## Crystals that contain molybdenum: picking a crystal by its maximum zone-centre phonon frequency without LO shift

Find one of 12 crystals that contain molybdenum whose maximum zone-centre phonon frequency without LO shift is 945.09 cm⁻¹, within 30.00 cm⁻¹. You compute the candidates one after another using PET-MAD-S 1.6 in UPET.

Previous calculations supply the mean nearest-neighbour distance of all candidates, listed below.

```
candidate   structure  mean nearest-neighbour distance (Å)
Nb3Mo5           C2/m                                2.751
Hf2Mo2C3          R3m                                2.185
Ta2W2Mo          Fmm2                                2.744
WMoO6            Pmm2                                1.803
CaHfMoO6        F-43m                                2.013
TaWMoSi6         Fmm2                                2.605
TiMo3            Cmmm                                2.719
HfNbMo2          P2/m                                2.786
W2MoSi3Ge3       I4mm                                2.610
Ti3Mo5           C2/m                                2.685
ZrMoCN           P3m1                                2.197
Zr3WMo2N6        P3m1                                2.232
```

Past results for crystals that contain molybdenum guide the search. In these crystals a larger mean nearest-neighbour distance mostly means a lower maximum zone-centre phonon frequency without LO shift. For Ti3Mo5, the first candidate, you obtain 271.83 cm⁻¹. The value is too low. Next is WMoO6, whose mean nearest-neighbour distance of 1.803 Å is smaller, and the result is 947.68 cm⁻¹. That matches the target of 945.09 cm⁻¹, and the search ends after two runs.